Choosing the pressure that gives Ba2LaTaO6 (C2/m) a target volume per atom

This search seeks the pressure for which the volume per atom of Ba2LaTaO6 (C2/m) equals 15.88 Å³ within 0.05 Å³. All runs are PET-MAD-S 1.6 calculations in UPET. Only the settings 0, 2.5, 5 and 10 GPa are available for calculation.

The search starts at 0 GPa, which gives 16.16 Å³. The search has so far given a value that is too high. We used the fact that pressure lowers the volume per atom to choose the next setting. That setting is 5 GPa. The result is 15.57 Å³. A straight line through the last two runs reaches the target at about 2.4 GPa. The nearest available setting is 2.5 GPa, which gives 15.85 Å³. This result matches the target of 15.88 Å³ within the tolerance. The search ends here, after three runs.